Which of the crystals of space group P6/mmm comes closest to a target density

The question is which of 10 crystals of space group P6/mmm has a density of 3.1 g/cm³, within 0.2 g/cm³. The density is calculated with PBE in the unnamed plane-wave code, one candidate at a time.

The mean atomic mass is already known for every candidate, as listed below.

```
candidate  mean atomic mass (u)
Al3B2P                    22.26
Mg2SO                     24.17
HfB                       94.65
La2SbAs3                 104.06
HfBeP2                    62.36
K3Te2                     74.50
Rb2Ag3                    98.91
Al3B2N                    19.43
Cd3O2                     73.85
RbLa2Cl2                  86.84
```

To pick the next candidate, it helps that earlier results for crystals of space group P6/mmm show the density mostly rising with the mean atomic mass: a higher mean atomic mass tends to mean a higher density.

For K3Te2, the first candidate, the calculation gives 1.9 g/cm³. Too low. Moving to a higher mean atomic mass, the next candidate is Rb2Ag3 at 98.91 u, giving 3.2 g/cm³. It falls within the tolerance, so the crystal has been found.